Target for this search: a transverse speed of sound of 3.9 km/s, within 0.1 km/s, among 13 crystals that contain silicon. Candidates are calculated in turn with SevenNet-l3i5 in SevenNet 0.13.0. The mean atomic mass is already known for each candidate and is listed below.

| candidate | mean atomic mass (u) |
|---|---|
| Sr2SiGeO6 (Pmma) | 37.2 |
| Pt2Ru2SiGe (R3m) | 115.5 |
| Zr2SiGeO8 (I-4) | 34.3 |
| TiSiN2O (Cc) | 24.0 |
| ZrSi4C5 (I-4) | 26.4 |
| HfSi5N8 (Pm) | 30.8 |
| ZnAg2SiS4 (Pmn2_1) | 54.7 |
| Si2Sn3C (I-4m2) | 70.7 |
| TiCoSi4 (Amm2) | 36.5 |
| TiV3Co3PdSi4 (Pm) | 49.7 |
| Ti2WMoSi4 (Pmm2) | 61.0 |
| Mg4ZrSiO8 (C2/m) | 24.6 |
| ZrSi (Pnma) | 59.7 |

Guiding the choice is a rule from earlier results for crystals that contain silicon: as mean atomic mass rises, transverse speed of sound mostly falls.

The search begins with TiCoSi4, which gives 2.7 km/s. Since the result is too low, TiSiN2O is chosen next for its lower mean atomic mass of 24.0 u, and it gives 3.9 km/s. With this result the crystal that was looked for has been found.